Among 10 crystals of space group C2, the one with an effective hole mass of 1.039 mₑ is to be found, to within 0.060 mₑ. The candidates are calculated one at a time in VASP with PBE+D3(BJ).

From earlier calculations, the band gap is already available for every candidate. These values are shown below.

| candidate | band gap (eV) |
|---|---|
| Te2S | 0.49 |
| SiPbI6 | 0.56 |
| GdYBr6 | 2.11 |
| AlB5As3N3 | 0.94 |
| SiPbBr6 | 2.01 |
| Se5S | 0.68 |
| HfTiI8 | 1.00 |
| ZnHg2Se3 | 0.71 |
| AlGaCl6 | 3.72 |
| Hg3SeS2 | 0.88 |

From earlier results it is known that, for crystals of space group C2, the effective hole mass is mostly larger when the band gap is larger. This rule, which is limited to crystals of space group C2, is followed here.

1. A value of 1.714 mₑ is obtained for AlGaCl6, the first candidate.
2. This result is too high, so a crystal with a smaller band gap is chosen next: GdYBr6, whose band gap is 2.11 eV. It gives 1.010 mₑ.

This crystal is therefore the one that was looked for, and the search is complete.